This report covers a search among 8 crystals of space group P31m that contain nitrogen for an estimated Vickers hardness of 10.0 GPa within 0.4 GPa. Each candidate is calculated separately with r2SCAN in VASP.

The candidates and their mean nearest-neighbour distances, as obtained in earlier calculations, are listed here.

| candidate | mean nearest-neighbour distance (Å) |
|---|---|
| Ga6AsN5 | 1.996 |
| Ga6As5N | 2.244 |
| AlIn5N6 | 2.044 |
| Al2InSi3C3N3 | 1.863 |
| GaIn5N6 | 2.073 |
| In6AsN5 | 2.201 |
| Al6As5N | 2.223 |
| AlIn2Si3C3N3 | 1.879 |

Guiding rule, from earlier results for crystals of space group P31m that contain nitrogen: the mean nearest-neighbour distance and the estimated Vickers hardness mostly move in opposite directions, so a larger mean nearest-neighbour distance points to a lower estimated Vickers hardness.

The search begins with Ga6AsN5, for which the result is 14.0 GPa. Since the result is above target, GaIn5N6 is chosen for its larger mean nearest-neighbour distance of 2.073 Å. It gives 9.6 GPa. The value agrees with 10.0 GPa within tolerance, which identifies this crystal as the one being searched for.